Using PBE in Elk 10.4.9, we look for the biaxial strain in the (110) plane at which the minimum direct gap of MgO (rock salt) comes to 4.828 eV, with a tolerance of 0.020 eV. Before these calculations, we relax the crystal structures with PBEsol. Only the settings -0.8, 0, +0.8 and +1.6 % are open to us for calculations.

At +0.8 %, our first run yields 4.594 eV.

The result falls short of the target. To find the direction, we need a second run, and at -0.8 % it gives 4.832 eV.

This meets the target of 4.828 eV within the tolerance, and the search finishes after two runs.

An interpolation between the runs gives about -0.773 % as the setting for exactly 4.828 eV.